### Tuning the strain normal to the plane of NbMoN2 (P-3m1) by varying the biaxial strain in the (0001) plane

Using PBEsol in GPAW, we searched for the biaxial strain in the (0001) plane at which the strain normal to the plane of NbMoN2 (P-3m1) came to 0.5 %, within 0.1 %. Calculations could be done only for the settings -2, -1, +1 and +2 %, and no values between or beyond these were available.

A first run was made at +1 %. It gave -0.5 %. At this point the value was too low. From physics, a crystal that is stretched in a plane usually gets thinner across it. Following this, -2 % was run next and gave 1.0 %. From a straight line through the two most recent runs, the target lay at about -1.0 %. The next run was made at -1 %, the nearest available setting, and gave 0.5 %. The result was within the tolerance, and the search ended here after three runs.